**A target electron affinity among films that contain cadmium**

This section looks for a crystal among 13 films that contain cadmium whose electron affinity is 5.24 eV, give or take 0.06 eV. Candidates are calculated one by one with PBEsol in VASP.

Each candidate's mean nearest-neighbour distance has been calculated before, and the values are gathered here.

| candidate | crystal structure | film | mean nearest-neighbour distance (Å) |
|---|---|---|---|
| ZnCd2SeS2(100) | Imm2 | 8.1 Å | 2.3745 |
| MgZn3CdS5(11-20) | R3m | 5.8 Å | 2.3035 |
| Cd2Pb3Te2S3(11-20) | R3m | 8.4 Å | 2.6919 |
| MnCdTe2(11-20) | P3m1 | 4.5 Å | 2.6723 |
| Cd5TeSe2S2(100) | I-4m2 | 4.3 Å | 2.5312 |
| MgCdTeS(11-20) | P3m1 | 4.3 Å | 2.4859 |
| MgCdSnO4(010) | – | 10 Å, Mg at the surface | 2.0509 |
| CdSnAsP(11-20) | R3m | 8.5 Å | 2.5059 |
| Cd2Si2AsP3(11-20) | – | 8 Å, As at the surface | 2.2983 |
| Zn3CdO4(010) | Cm | 8.3 Å | 1.9530 |
| SrCd2Sb2(11-20) | P-3m1 | 9.4 Å | 2.9239 |
| CdHgTeS(11-20) | R3m | 6.6 Å | 2.5643 |
| Cd5Se2S3(010) | Cm | 6.3 Å | 2.5030 |

Earlier results for films that contain cadmium show that those with a larger mean nearest-neighbour distance mostly have a smaller electron affinity, which helps guide the choice here. We begin with MgZn3CdS5(11-20), whose electron affinity comes out as 3.60 eV. The value falls short, so we move to MgCdSnO4(010), with a smaller mean nearest-neighbour distance of 2.0509 Å, and obtain 5.22 eV. This is the crystal we were looking for, so the search stops here.